Which of 10 crystals of two elements has a transverse speed of sound of 1.893 km/s, within 0.200 km/s? The transverse speed of sound is calculated for one candidate at a time, with r2SCAN+D3(BJ) in GPAW.

The table lists the mean nearest-neighbour distance of each candidate, taken from earlier calculations.

```
candidate    structure  mean nearest-neighbour distance (Å)
NaF          rock salt                                 2.29
HgTe         rock salt                                 3.03
SiSe2            I-42d                                 2.29
SrB6             Pm-3m                                 1.89
CdSe         NiAs type                                 2.84
Li3P             Fm-3m                                 2.54
AgCl         rock salt                                 2.75
CaB6             Pm-3m                                 1.86
HfTe2             Pa-3                                 2.89
ZnS        zinc blende                                 2.32
```

Earlier results indicate that, for crystals of two elements, the transverse speed of sound is mostly lower where the mean nearest-neighbour distance is larger. The choice of candidates follows this pattern.

The first candidate is HgTe, and its transverse speed of sound comes out as 1.441 km/s.

To bring the value up, the search moves to a smaller mean nearest-neighbour distance. With 2.89 Å, HfTe2 is chosen, and it gives 1.964 km/s.

That matches the target of 1.893 km/s, so this is the crystal that was sought.